This report covers a search among 13 crystals that contain zinc for a shear modulus of 17.70 GPa within 1.00 GPa. Each candidate is calculated separately with SevenNet-0 in SevenNet.

For each candidate, the mean nearest-neighbour distance from earlier calculations is as follows.

| candidate | structure | mean nearest-neighbour distance (Å) |
|---|---|---|
| ZnCdSi2O6 | C2/c | 1.737 |
| ZrTiZn2O6 | R3 | 1.944 |
| MgZn2SeS2 | P3m1 | 2.404 |
| ZnGeAs2 | P-4m2 | 2.480 |
| ZnCd4Te4Se | R3m | 2.761 |
| ZnCuO2 | P-4m2 | 1.986 |
| Zn2Ga2O5 | P6_3/mmc | 1.973 |
| ZnAl3 | P6_3/mmc | 2.791 |
| MgZn5Cd2Te8 | P3m1 | 2.719 |
| Zn2Al2O5 | P6_3/mmc | 1.939 |
| MgZn5O6 | R3 | 1.997 |
| Zn4Se3S | P-43m | 2.425 |
| Zn3HgO4 | P3m1 | 2.029 |

The choice of candidates follows a trend seen earlier for crystals that contain zinc. Where the mean nearest-neighbour distance is larger, the shear modulus is mostly lower.

First candidate: MgZn5O6. Calculated shear modulus: 40.49 GPa. Too high. Moving to a larger mean nearest-neighbour distance, ZnGeAs2 (2.480 Å) is calculated and yields 18.09 GPa. This crystal meets the target, and no further candidates need to be checked.